**Setting the band gap of BiSCl (Pnma) by adjusting the strain along [010] under uniaxial stress**

The aim is to find the strain along [010] under uniaxial stress giving BiSCl (Pnma) a band gap of 1.73 eV, accurate to 0.01 eV. Each run is a PBEsol+D3(BJ) calculation in VASP. The crystal structures were relaxed beforehand with PBE+D3(BJ). The runs are restricted to -4.5, -3, -1.5 and 0 %. No other settings can be used.

We start at -3 %, which gives 1.81 eV. Too high, then, and with one run there is no telling which direction helps. A run at 0 % follows and yields 1.70 eV. On a straight line through the two most recent points, the target would be met at about -0.8 %. The closest available setting, -1.5 %, gives 1.75 eV. None of the available settings is within the tolerance. The target, 1.73 eV, falls between the results for -1.5 % and 0 %, and these two are neighbours. Of the two, -1.5 % is closer, with 1.75 eV. Drawing a straight line between the two results gives about -0.9 % for the target.

All of the runs above are collected in the following table, in the order in which they were made.

| strain (%) | band gap (eV) |
|---|---|
| -3 | 1.81 |
| 0 | 1.70 |
| -1.5 | 1.75 |